Goal: find, among 10 crystals that contain zirconium, a crystal whose mean nearest-neighbour distance is 2.084 Å within 0.030 Å. Calculations use PET-MAD-S 1.6+D3(BJ) in UPET 0.3.1, one candidate at a time. Below, each candidate with its mean atomic mass, which is known beforehand.

```
candidate	structure	mean atomic mass (u)
ZrHf4S10	C2/m	75
BaZrSi3O9	P-6c2	33
ZrHf3Te3Se5	Pm	117
Ba2ZrTiO6	Fm-3m	51
ZrO2	P4_2/nmc	41
ZrHf2Se2S4	P3m1	82
MgZrO3	I4/mcm	33
ZrHfCl8	P-1	55
ZrGeO4	I4_1/a	38
ZrSn3Se8	P-3m1	90
```

Within crystals that contain zirconium, earlier results mostly pair a higher mean atomic mass with a larger mean nearest-neighbour distance. The selection follows this. For BaZrSi3O9, the first candidate, the calculated mean nearest-neighbour distance is 1.731 Å. Below target, so the next pick is ZrHfCl8, whose mean atomic mass, 55 u, is higher. Result: 2.385 Å. The linear estimate from the last two results is a mean atomic mass of about 45 u. Of the crystals left, ZrO2, at 41 u, is nearest, and it gives 2.070 Å. Found it. This crystal meets the tolerance after three runs.